Finding the pressure that gives TaSbO5 (I4mm) a target density

We want to find the pressure that brings the density of TaSbO5 (I4mm) to 5.140 g/cm³, give or take 0.020 g/cm³, using PET-OMat-S in UPET. Runs can be done at 0, 2.5, 5 and 7.5 GPa, but not at any setting in between or beyond.

At 2.5 GPa, the first result is 4.916 g/cm³. Physics helps here: pressure raises the density. As the current value is too low, we move to 5 GPa. The result is 5.022 g/cm³. From a straight line through the two latest results, the target should be reached at about 7.8 GPa. Running at 7.5 GPa, the nearest option, gives 5.136 g/cm³. This result is close enough, so no further runs are needed.

The table below lists every run described above, in the order in which they were made.

```
pressure (GPa)  density (g/cm³)
2.5                       4.916
5                         5.022
7.5                       5.136
```